The target is a mean nearest-neighbour distance of 2.1801 Å for TaN (rock salt), with a tolerance of 0.0007 Å, and the setting to be varied is the pressure. The calculations are done with HSE06 in the unnamed code. For this question, the available settings are 0, 2.5, 5 and 7.5 GPa. Runs at any setting in between cannot be made.

The first calculation, at 7.5 GPa, gives 2.1758 Å. So far the value is too low. Since pressure usually brings the atoms closer together, the next setting should lie on the side that corrects this, and 2.5 GPa was chosen. It gave 2.1852 Å. The last two runs define a straight line that crosses the target at about 5.2 GPa. Of the available settings, 5 GPa is closest, and it yields 2.1804 Å. This is close enough to the target to end the search, which took three runs in total.